Which of these 12 crystals of space group P4/mmm reaches an elastic constant C44 of 109 GPa within 3 GPa? Running them in turn with PBEsol in the unnamed code. Below is the volume per atom for every candidate, taken from earlier calculations.

```
candidate,volume per atom (Å³)
TaFePb2O6,12.48
Ti5Ru4W,14.42
Al4CuRh5,13.00
Sc3AuRu2,16.77
Ti2TaRu3,14.56
TiCdCo6C2,10.43
Ta3GaRu2,15.86
In2Ir,19.98
Al2PtRh,13.73
TaCrC2,9.99
Ti2NbRu3,14.55
Al3PtRu2,13.46
```

We pick using a trend seen before in crystals of space group P4/mmm. Those with a larger volume per atom mostly have a lower elastic constant C44. The trend is not assumed beyond crystals of space group P4/mmm. Began with TaCrC2, which gives 152 GPa. Over target, so larger volume per atom next. Candidate Al2PtRh, volume per atom 13.73 Å³. Result: 100 GPa. Linear estimate for volume per atom: 13.08 Å³. Al4CuRh5 is closest among those left, with 13.00 Å³. Value 121 GPa. Linear estimate: volume per atom near 13.42 Å³. Nearest remaining candidate is Al3PtRu2, at 13.46 Å³. Got 111 GPa. That matches the target of 109 GPa. This is the crystal we looked for.